# Finding the strain along [001] under uniaxial stress at which SrCaO4 (I422) reaches a target volume per atom

We search for the strain along [001] under uniaxial stress at which the volume per atom of SrCaO4 (I422) equals 12.58 Å³ within 0.03 Å³, using PBEsol in the unnamed plane-wave code. Runs can only be done at -1.5, 0, +1.5 and +3 %. Nothing in between is available.

The search begins at 0 %, with a result of 12.37 Å³. We know that stretching a crystal usually gives it more volume. With the value so far too low, the next setting to try is +1.5 %. It gives 12.50 Å³. The linear estimate from the last two runs puts the target near +2.4 %. We run at +3 %, the closest setting, and obtain 12.64 Å³. The search ends without a setting inside the tolerance. 12.58 Å³ falls between the results for +1.5 % and +3 %. Closest: +3 %, with 12.64 Å³. Interpolating linearly between the two gives roughly +2.4 %.